## Crystals of space group Cmm2: which one has the wanted maximum atomic spin moment

Among 8 crystals of space group Cmm2, one with a maximum atomic spin moment of 1.893 μB is sought, within 0.200 μB. The candidates are calculated one by one with r2SCAN in the unnamed code. The following values of the mean nearest-neighbour distance were calculated earlier. There is one per candidate.

```
candidate   mean nearest-neighbour distance (Å)
Fe4Ni7Pt5                                  2.55
KEuCu5Pd5                                  2.61
FeCu3Se2S2                                 2.28
MnCu3Se2S2                                 2.26
KEuAg5Pd5                                  2.82
Mn4Ni7Pt5                                  2.57
TiNb2VO8                                   1.97
Nb2VWO8                                    1.97
```

Earlier results for crystals of space group Cmm2 show a trend. Those with a larger mean nearest-neighbour distance mostly have a larger maximum atomic spin moment. This trend guides the choice of candidates.

The search starts with FeCu3Se2S2. The result is 3.031 μB. This is too high. So a crystal with a smaller mean nearest-neighbour distance is next: TiNb2VO8, with 1.97 Å. It gives 1.784 μB. This crystal is the one that was searched for.